**Identifying a crystal with the required transverse speed of sound among crystals of four elements**

Among 11 crystals of four elements, which one has a transverse speed of sound of 1.822 km/s, to within 0.100 km/s? Candidates are calculated one after the other with r2SCAN in the unnamed code.

Each candidate is listed below together with its mean atomic mass, which is already known.

```
candidate          mean atomic mass (u)
MgZnCdTe3 (P3m1)                  97.48
Zr2TaC2N (P-3m1)                  66.90
MgZnSn2O6 (R3)                    42.31
Sc2AlInO6 (R3)                    32.77
ZnAg2SnS4 (I-42m)                 66.01
CuPtIrRu (P3m1)                  137.98
AlGaSbP (P222_1)                  62.36
HfTi2Pb3O9 (Cm)                   69.32
Al3Ga2InP6 (P31m)                 43.42
YSc4InN6 (Cm)                     38.97
BaLaZr2O6 (Fm-3m)                 55.47
```

Previous calculations on crystals of four elements show a tendency for the transverse speed of sound to be lower when the mean atomic mass is higher. This tendency informs the choice of the next candidate.

Starting with AlGaSbP, the result obtained is 3.142 km/s. Since the result exceeds the target, the next candidate should have a higher mean atomic mass. MgZnCdTe3, at 97.48 u, is selected and yields 1.803 km/s. This crystal meets the criterion, and no further candidates need to be examined.